The question was at which pressure the shortest interatomic distance of FeS2 (Pnnm) would be 2.187 Å, with a tolerance of 0.002 Å. It was answered by runs with r2SCAN in the unnamed code. Calculations could be carried out only at -2, -1, 0, 0.3, 0.7, 1.5, 3, 5, 7.5 and 10 GPa.

Starting at 0 GPa, the calculation returned 2.216 Å. The result up to this point was too high. Because pressure usually brings the atoms closer together, the setting was changed to 1.5 GPa. This gave 2.210 Å.

The straight line through the two most recent results crossed the target near 7.25 GPa. At 7.5 GPa, the nearest available setting, the result was 2.186 Å. This met the tolerance, and the search stopped after three runs.

The table below gives every run described above, in the order of execution.

```
pressure (GPa)	shortest distance (Å)
0	2.216
1.5	2.210
7.5	2.186
```